## The mean nearest-neighbour distance of PdPb2 (I4/mcm) as a function of thickness of a film with (101) faces

The aim is to find the thickness of a film with (101) faces that brings the mean nearest-neighbour distance of PdPb2 (I4/mcm) to 2.8843 Å, within 0.0040 Å. Each run is a PBE calculation in VASP. For reference, the available settings are 4.5, 6.8, 9.1 and 11.3 Å, and no others.

We begin at 4.5 Å, which gives 2.8182 Å.

Since the first run already used the outermost setting and fell short, only one side of the range is left to try. With 9.1 Å, the value comes out at 2.8831 Å. The result meets the target within the tolerance, which ends the search after two runs.